Our question concerns HfTiN2Cl2 (P2_1/m): which share of Cl replaced by Br yields a mean nearest-neighbour distance of 2.244 Å within 0.003 Å? We proceed by running optB88-vdW calculations in CP2K 2026.2. Calculations are available only at 0, 25, 50, 75 and 100 %, so the answer has to be one of these settings.

The search opens with a run at 25 %, which gives 2.205 Å. This is too low, and a single run does not tell us which way to move, so a second run is made at 0 %. It gives 2.193 Å. The last step went the wrong way, so the next run is at 75 %, on the other side. It gives 2.233 Å. From a straight line through the two latest points, the target should lie at roughly 96 %. A run at 100 %, the nearest setting to this, yields 2.245 Å. That settles it: 100 % gives 2.245 Å, close enough to 2.244 Å.